The bulk modulus of Si (diamond) should come to 102.40 GPa (tolerance 2.00 GPa). The pressure is varied, and each setting is calculated with PBE in VASP 6.6.1. Calculations are limited to 0, 2, 4, 6 and 8 GPa.

The first setting tried is 0 GPa, which gives 88.94 GPa. First run used the outermost setting, and the value was too low. That leaves settings on one side only. Next: 2 GPa, which gives 97.45 GPa.

Drawing a straight line through the two latest results points to roughly 3.2 GPa. At 4 GPa, the nearest setting, the value is 105.67 GPa. Search ends without a match. 2 GPa and 4 GPa are adjacent settings, and 102.40 GPa falls between their results. Neither is within the tolerance. The nearer one is 4 GPa, with 105.67 GPa. Linear interpolation puts the target at about 3.2 GPa.

For reference, here is the full list of runs so far, oldest first.

| pressure (GPa) | bulk modulus (GPa) |
|---|---|
| 0 | 88.94 |
| 2 | 97.45 |
| 4 | 105.67 |